Out of 10 films that contain cadmium, one is sought whose ionisation energy equals 6.0 eV within 0.1 eV. The ionisation energy is computed candidate by candidate with PBE+D3 in GPAW 26.7.0. All calculations start from structures that had been relaxed with PBEsol.

For each candidate, earlier calculations provide the band gap. They are summarised below.

\begin{tabular}{lrrr}
\hline
candidate & crystal structure & film & band gap (eV) \\
\hline
CdZnS2(11-20) & P3m1 & 7.9 Å & 2.183 \\
CdO(110) & zinc blende & 7.2 Å & 0.635 \\
Cd2SeS(110) & P4/mmm & 5.5 Å & 0.777 \\
Cd2H2BrClO2(11-20) & P3m1 & 9.2 Å & 2.698 \\
Cd2AsCl(11-20) & P3m1 & 6.6 Å & 1.014 \\
Cd2SnTeSe2(11-20) & P-3m1 & 4.2 Å & 1.404 \\
Mg2ZnCdO4(11-20) & P3m1 & 5.0 Å & 1.819 \\
Cd3TeSeS(010) & Cm & 8.7 Å & 1.528 \\
MgCdSe2(110) & I-42d & 12.7 Å & 1.949 \\
CdTe(110) & zinc blende & 11.5 Å & 1.355 \\
\hline
\end{tabular}

In films that contain cadmium, the ionisation energy has mostly increased with the band gap in earlier results. The search relies on this tendency when choosing candidates.

The calculation begins with Cd3TeSeS(010) and yields 5.6 eV. The result is below the target. Moving to a larger band gap leads to MgCdSe2(110), whose band gap is 1.949 eV. The calculation gives 6.0 eV. This crystal meets the target of 6.0 eV within the tolerance. Two runs were needed in total.